**Finding the thickness of a hydrogen-capped film with (001) faces that gives SiGe2 (C2/c) a target band gap**

At which thickness of a hydrogen-capped film with (001) faces does the band gap of SiGe2 (C2/c) reach 1.11 eV, within 0.02 eV? We answer this with PBEsol calculations in GPAW. The choice of setting is limited to 6.5, 9.7, 12.9 and 16.2 Å.

A first calculation at 12.9 Å yields 0.77 eV. This is too low. One run does not show which way to go, so a second run is made at 6.5 Å. It gives 1.10 eV. That is close enough to 1.11 eV. No further runs are needed.